Picking a candidate from crystals that contain platinum by formation energy

This memo tracks a search through 8 crystals that contain platinum for a formation energy of -0.2470 eV/atom, within 0.0400 eV/atom. Each candidate is run separately with SCAN in GPAW 26.7.0.

Each candidate's mean atomic mass is known beforehand and is listed here.

```json
[
  {"candidate": "BaPt", "structure": "NiAs type", "mean atomic mass (u)": 166.21},
  {"candidate": "PtBi", "structure": "CsCl type", "mean atomic mass (u)": 202.03},
  {"candidate": "PtPb2", "structure": "fluorite", "mean atomic mass (u)": 203.16},
  {"candidate": "Al2CuPt", "structure": "P3m1", "mean atomic mass (u)": 78.15},
  {"candidate": "FePt", "structure": "CsCl type", "mean atomic mass (u)": 125.46},
  {"candidate": "Al2Pt", "structure": "antifluorite", "mean atomic mass (u)": 83.01},
  {"candidate": "NbInPt", "structure": "half-Heusler", "mean atomic mass (u)": 134.27},
  {"candidate": "ZrPtGe", "structure": "half-Heusler", "mean atomic mass (u)": 119.64}
]
```

The choice is guided by earlier results for crystals that contain platinum, where a higher mean atomic mass usually came with a higher formation energy.

For the first candidate, BaPt, the formation energy is -0.9234 eV/atom.

Since the value is too low, we try PtPb2, which has a higher mean atomic mass of 203.16 u. Result: -0.2336 eV/atom.

That matches the target of -0.2470 eV/atom, and the search ends with this crystal.